Our question is which of 12 crystals of four elements has a minimum direct gap of 4.07 eV, allowing a tolerance of 0.20 eV. We calculate the minimum direct gap with HSE06@PBE in GPAW 26.7.0, one candidate after another. For these calculations we started from crystal structures that had been relaxed with PBE. We already know the mean atomic mass for all candidates, and it is listed below.

```
candidate	structure	mean atomic mass (u)
Cs2LiLuCl6	Fm-3m	66.04
Na2TaNbO6	P4/m	41.58
Zn3Be3Se2S4	Cm	42.45
CsLiNb2O6	R3	42.17
CaZn2HgS4	P3m1	62.46
BaSrSO	R3m	68.25
Si2GeSnO8	R3m	31.29
Mg3Hg3Se5S	Cm	91.80
CsRbSn2I6	P4/mmm	121.72
KLi2AuO2	Imm2	46.99
Mg4SiSnO8	P2/m	26.57
BaCaSn2O6	Fm-3m	51.08
```

We can let earlier results guide the search. Among crystals of four elements, those with a higher mean atomic mass have mostly shown a smaller minimum direct gap.

Our first choice is CaZn2HgS4. Its minimum direct gap turns out to be 1.86 eV.

This is too low, so we next try a crystal with a lower mean atomic mass: Mg4SiSnO8, whose mean atomic mass is 26.57 u. It gives 5.06 eV.

A linear estimate from the last two results gives a mean atomic mass of about 37.67 u. The closest remaining candidate is Na2TaNbO6, at 41.58 u. The result is 4.10 eV.

This crystal therefore meets the target of 4.07 eV within the tolerance, and the search stops after three runs.